Target: a minimum direct gap of 4.61 eV, within 0.10 eV, from a pool of 10 films with (110) faces that contain oxygen. Each run covers one candidate, using PBE in SIESTA.

The table below lists the mean nearest-neighbour distance for each candidate, as known from earlier calculations.

\begin{tabular}{lrrr}
\hline
candidate & crystal structure & film & mean nearest-neighbour distance (Å) \\
\hline
Mg2CdO3(110) & I4/mmm & 6.7 Å & 2.15 \\
TiO2(110) & – & 13 Å, O at the surface & 1.86 \\
HfSnO4(110) & C2/m & 11.3 Å & 2.04 \\
Na2HgO2(110) & I4/mmm & 4.9 Å & 2.15 \\
SiO2(110) & – & 12 Å, O at the surface & 1.74 \\
In2Si2O7(110) & C2/m & 15.7 Å & 1.75 \\
Nb2O5(110) & C2/m & 11.0 Å & 1.86 \\
HfSiO4(110) & F-43m & 5.8 Å & 1.70 \\
BaWO4(110) & I4\_1/amd & 5.7 Å & 1.94 \\
ZrO2(110) & I4\_1/amd & 4.3 Å & 1.98 \\
\hline
\end{tabular}

Guiding the search is a trend seen earlier in films with (110) faces that contain oxygen, whose members with a larger mean nearest-neighbour distance mostly show a smaller minimum direct gap.

1. First up is Mg2CdO3(110): 2.07 eV.
2. Below target, so we choose a smaller mean nearest-neighbour distance. In2Si2O7(110) (1.75 Å) gives 2.09 eV.
3. Too low. Moving to a smaller mean nearest-neighbour distance, we try HfSiO4(110) (1.70 Å) and get 4.64 eV.

With this result, the crystal that was looked for is found after three runs.